# Which pressure gives Ba2TiSnO6 (P4/mmm) the right mean nearest-neighbour distance

So, for Ba2TiSnO6 (P4/mmm): which pressure brings its mean nearest-neighbour distance to 2.132 Å, to within 0.002 Å? We'll work it out with PET-MAD-S 1.6, using UPET. The runs are limited to 0, 2.5, 5 and 10 GPa, with nothing in between.

First try: 2.5 GPa, which gives 2.159 Å. We know that pressure usually brings the atoms closer together. With the current value too high, the sensible next step is 5 GPa, and that gives 2.149 Å.

A linear estimate based on the last two runs says about 9.3 GPa. The nearest setting we have is 10 GPa, giving 2.132 Å. That's within the tolerance of the target, so we can stop here.